### Determination of the biaxial strain in the (110) plane required for a target strain normal to the plane in PbF2 (fluorite)

Calculations at the PBEsol level with VASP 6.6.1 were used to find the biaxial strain in the (110) plane for which the strain normal to the plane of PbF2 (fluorite) equals -1.03 % to within 0.20 %. The available settings are restricted to -1.6, -0.8, +0.8 and +1.6 %.

The first calculation, performed at -0.8 %, yielded 0.91 %. The value obtained so far was too high. Since a crystal that is stretched in a plane usually gets thinner across it, the search moved to +1.6 %, which gave -1.79 %.

A linear estimate from the previous two runs suggests +0.92 %. Accordingly, +0.8 % was chosen as the nearest available setting, yielding -0.90 %. This result agrees with the target within the tolerance, so that no further runs were required.